This study identifies, by calculation, the share of Ti replaced by V required for the distance to the site's neighbours of Ti2N (I4_1/amd) to equal 2.0124 Å within 0.0030 Å. All runs use r2SCAN as implemented in the unnamed plane-wave code. The search is restricted to the discrete settings 0, 5, 12.5 and 25 %.

The first calculation, at 25 %, gives 1.9970 Å.

The starting setting lay at the end of the available range and produced a value that was too low. Only settings on one side are thus admissible, and 5 %, tested next, gives 2.0143 Å.

At 5 %, the value of 2.0143 Å lies within tolerance, concluding the search after two runs.

Interpolation indicates that exactly 2.0124 Å corresponds to roughly 7.20 %.